The question was which of 11 crystals that contain gold had a minimum optical phonon frequency of 86 cm⁻¹, within 2 cm⁻¹. The minimum optical phonon frequency was calculated for one candidate at a time with PBE in the unnamed plane-wave code.

Values of bulk modulus from earlier calculations were available for all candidates and are given below.

| candidate | bulk modulus (GPa) |
|---|---|
| In4AuPt (R-3m) | 69 |
| CuAu3Sn4 (P-3m1) | 75 |
| Cd3Ni3Au2 (Pmmm) | 118 |
| AuB3O6 (C2) | 88 |
| Cu3AuSn4 (C2/m) | 77 |
| NiAuSn8 (C222) | 54 |
| GaAuAsCl (I2_12_12_1) | 30 |
| Na2Au2GePb (Cm) | 42 |
| BaAu2PbO4 (C2/m) | 60 |
| AuIrMo6 (Pm-3) | 253 |
| CuAuSnBi (P3m1) | 73 |

The search was guided by a trend seen earlier for crystals that contain gold: where the bulk modulus was higher, the minimum optical phonon frequency was mostly higher as well. First, BaAu2PbO4 was taken, giving a minimum optical phonon frequency of 45 cm⁻¹. The value lay below the target, so Cd3Ni3Au2, with a higher bulk modulus (118 GPa), followed. It gave 56 cm⁻¹. The result was too low, so a crystal with a higher bulk modulus was taken next: AuIrMo6, whose bulk modulus is 253 GPa. It gave 86 cm⁻¹. This was the crystal sought, and the search ended after three runs.